Which of the films that contain aluminium has the work function we want

Among 12 films that contain aluminium, we want the one that reaches a work function of 4.4 eV, within 0.1 eV. We compute the work function with PBE in GPAW, one crystal after another. Earlier calculations tell us the mean nearest-neighbour distance of all the candidates. Let us write them down.

```
candidate	crystal structure	film	mean nearest-neighbour distance (Å)
Al4CuIr(100)	I422	12.2 Å	2.5120
MnAlNiPd(110)	P4mm	8.3 Å	2.4903
AlSb(100)	I-4m2	10.9 Å	2.8782
Al3CuAg(11-20)	P3m1	4.3 Å	2.5886
LaMgAlAu(110)	F-43m	12.7 Å	2.9817
TiAl2(100)	Cmmm	3.9 Å	2.7791
NbAl2Ni(100)	I-4m2	7.6 Å	2.5318
Al5Mo(10-10)	P6_322	8.5 Å	2.6789
AlFeCo2(110)	P4/mmm	6.1 Å	2.4284
AlCu(001)	–	7 Å, Al at the surface	2.5296
Al3NiPt(11-20)	P3m1	4.1 Å	2.4943
Ta6Al2Ga7(100)	–	10 Å, Al at the surface	2.7178
```

If we look at earlier results for films that contain aluminium, a larger mean nearest-neighbour distance mostly comes with a smaller work function. We choose the next candidate with that in mind.

1. We start with AlFeCo2(110), and its work function comes out at 4.8 eV.
2. Since we're above the target, we try Al3CuAg(11-20), with its larger mean nearest-neighbour distance of 2.5886 Å. It gives 4.4 eV.

Here we find it: this is the crystal we are after.